Sr2ZrTiO6 (I4/m): setting the volume per atom by strain along [110] under uniaxial stress

The question is which strain along [110] under uniaxial stress brings the volume per atom of Sr2ZrTiO6 (I4/m) to 12.59 Å³, within 0.01 Å³. Calculations with PBEsol in VASP answer it. Runs are possible only at -2.25, -1.5, -0.75 and 0 %.

Starting at 0 % yields 12.76 Å³. The value so far is too high. It is known that stretching a crystal usually gives it more volume. This points to −1.5 %. The run there gave 12.65 Å³. A straight line through the last two runs reaches the target near −2.32 %. The nearest available setting is −2.25 %. It gives 12.59 Å³. The result lies within the tolerance. No further runs are needed.